Solving for the strain along [11-20] under uniaxial stress at which InAlSb2 (P3m1) reaches a target volume per atom

Task: find the strain along [11-20] under uniaxial stress that brings the volume per atom of InAlSb2 (P3m1) to 32.420 Å³. The result may deviate by 0.020 Å³. We compute with r2SCAN in VASP. The available settings are -1, 0, +1 and +2 %. No others can be used.

We start at -1 %. The result is 32.094 Å³. The value so far is too low. We know that stretching a crystal usually gives it more volume. The next setting is therefore +1 %. It gives 32.422 Å³. This is within the tolerance. The search ends. Between the runs, the value would be exactly 32.420 Å³ near +0.99 %.